### Finding the strain along [11-20] under uniaxial stress at which AlGaIn2O6 (P-6m2) reaches a target band gap

The band gap of AlGaIn2O6 (P-6m2) should come to 1.97 eV, within 0.01 eV. Calculations in VASP with LDA show at which strain along [11-20] under uniaxial stress this happens. Runs are possible only at -3, -1.5, 0, +1.5 and +3 %.

A run at -1.5 % opens the search with 2.06 eV.
The value is too high. To learn which way it moves, we run at 0 % as well and obtain 2.04 eV.
The last step went the right way but not far enough, so the next run goes on to +1.5 %. It gives 1.99 eV.
The result moves closer but still misses the target. A run further on, at +3 %, gives 1.94 eV.
The target, 1.97 eV, falls between two neighbouring settings, +1.5 % and +3 %. Neither result lies within the tolerance, so no setting fits. +1.5 % comes nearest with 1.99 eV. By linear interpolation, the target corresponds to about +2.1 %.